The goal is a Young's modulus of 90.6 GPa, within 6.0 GPa. The candidates are 13 crystals with the rock-salt structure. We calculate them one after the other with PET-MAD-S 1.6, using UPET.

The table below shows the volume per atom for each candidate. These values come from earlier calculations.

```
candidate,volume per atom (Å³)
ZnTe,23.5
NaH,13.7
GeS,19.9
GeC,10.2
SnAs,23.9
SnTe,32.6
YTe,29.1
SiSn,22.6
CdSe,22.9
AlAs,18.3
ScC,12.8
PbS,26.8
SnS,24.7
```

For crystals with the rock-salt structure, earlier results show that a larger volume per atom mostly goes with a lower Young's modulus. We use this to pick the next candidate.

1. First we calculate ScC. Its Young's modulus is 195.4 GPa.
2. The result is too high, so we go to a larger volume per atom. The next candidate is SiSn (volume per atom 22.6 Å³). We get 60.4 GPa.
3. From the last two points, a straight line suggests a volume per atom near 20.4 Å³. We take GeS, which has 19.9 Å³. The result is 89.7 GPa.

This value is close enough to 90.6 GPa. We have found our crystal.